The aim was to find the biaxial strain in its plane at which the electron affinity of W3MoSe8 (single layer) reached 4.11 eV, within 0.02 eV. This was answered with r2SCAN calculations in VASP 6.6.1. The set of settings was fixed in advance at 0, +1, +2 and +3 %, so runs could be made at these values only.

The run at +1 % came first and gave 3.95 eV. Too low so far. One run alone could not show the direction, and a second was made at +3 %, with 4.25 eV. From the last two runs, a linear estimate pointed to about +2.1 %. At +2 %, the nearest setting available, the result was 4.11 eV. With this the target was reached within the tolerance. The search took three runs in total.